I search 13 films that contain aluminium for a net spin moment per atom of 0.15 μB ± 0.03 μB, calculating one candidate after another with LDA in SIESTA. I used structures that had already been relaxed with PBEsol. Earlier calculations give the density of states near the Fermi level of each candidate:

| candidate | crystal structure | film | DOS within 0.2 eV of the Fermi level (states/eV per atom) |
|---|---|---|---|
| Al3Co3Cu3Ir(11-20) | – | 8 Å, Co at the surface | 0.824 |
| MnAlCo2(110) | – | 10 Å, Al at the surface | 1.006 |
| Al3Co(11-20) | R-3m | 5.6 Å | 0.730 |
| Mn2AlW(110) | Heusler | 6.2 Å | 0.952 |
| YMnAl(100) | P4/nmm | 10.5 Å | 1.052 |
| VAl3(100) | I4/mmm | 5.6 Å | 0.698 |
| AlCo3Ru2(100) | – | 9 Å, Al at the surface | 1.299 |
| Al13Co6Ni3Ag2Ir6(110) | – | 8 Å, Ag at the surface | 0.620 |
| MnAlGe(100) | P4/nmm | 3.8 Å | 0.875 |
| Mn5Al3Co10Sn2(110) | – | 10 Å, Sn at the surface | 0.916 |
| AlCo(11-20) | WC type | 8.1 Å | 0.876 |
| V2AlGa4(100) | – | 9 Å, Al at the surface | 0.590 |
| AlCo2Cu2(110) | Imm2 | 4.1 Å | 0.849 |

Within films that contain aluminium, earlier results link a higher density of states near the Fermi level to a larger net spin moment per atom in most cases. I let this steer the search.

My first run is for AlCo(11-20). The net spin moment per atom is 0.27 μB.

That is too high, so I turn to a crystal with a lower density of states near the Fermi level: Al3Co3Cu3Ir(11-20), at 0.824 states/eV per atom. It gives 0.39 μB.

Against the rule of thumb, Al3Co3Cu3Ir(11-20) moved the value away from the target. The density of states near the Fermi level does not decide everything. Because the last result is too high, we move to VAl3(100), whose density of states near the Fermi level of 0.698 states/eV per atom is lower. The calculation yields 0.10 μB.

Fitting a straight line to the last two results gives a density of states near the Fermi level of about 0.720 states/eV per atom. The nearest candidate left is Al3Co(11-20), at 0.730 states/eV per atom, which gives 0.17 μB.

The result is close enough to 0.15 μB. I take this crystal as the answer.